### Finding the pressure at which CdHgPBr (Pmm2) reaches a set band gap

Question: which pressure gives CdHgPBr (Pmm2) a band gap of 0.96 eV, within 0.02 eV? It is answered by runs with PBEsol in GPAW. Runs can be done only at 0, 2, 4, 6 and 8 GPa.

Starting at 0 GPa, the result is 0.91 eV. Result of the first run: too low, at an extreme setting. That leaves the settings on one side only. Next: 2 GPa, which gives 1.02 eV. Neither 0 GPa nor 2 GPa gives a result within the tolerance, although the target of 0.96 eV lies between them and no setting exists in between. The nearer one is 0 GPa, which gives 0.91 eV. Interpolating linearly, the target would be reached at about 0.9 GPa.